Target: an ionisation energy of 4.769 eV, within 0.100 eV. Candidates: 10 films that contain strontium. Method: PBEsol in GPAW, one candidate per run.

Earlier calculations give the band gap of each candidate:

```
candidate         crystal structure                    film  band gap (eV)
SrTe(110)                 rock salt                  11.7 Å          1.355
SrSe(110)                 rock salt                  11.0 Å          1.645
Sr2ICl3(010)                      –  13 Å, I at the surface          3.819
SrZrO3(001)                    Pnma                   5.8 Å          3.430
SrZnCdAs2(11-20)               P3m1                   8.6 Å          0.571
SrCaH4(010)                       –  14 Å, H at the surface          2.774
SrF2(111)                  fluorite                  10.0 Å          6.463
SrTiO3(100)                  I4/mcm                  11.0 Å          2.523
SrCaO2(11-20)                 P-6m2                   8.5 Å          1.083
SrO(110)                  rock salt                   3.6 Å          1.935
```

Among films that contain strontium, those with a larger band gap mostly have a higher ionisation energy, according to earlier results. The search uses this trend. We start with SrCaO2(11-20). It gives 2.399 eV. Since this is too low, a crystal with a larger band gap is taken next: SrZrO3(001), with a band gap of 3.430 eV, which gives 5.410 eV. Linear estimate: a band gap of about 2.930 eV. Nearest remaining candidate: SrCaH4(010), at 2.774 eV. Result: 3.874 eV. The search ended without a match. The results so far and the search rule place the wanted band gap between 2.774 eV and 3.430 eV. No untried candidate falls in that range. The closest result was that of SrZrO3(001), at 5.410 eV.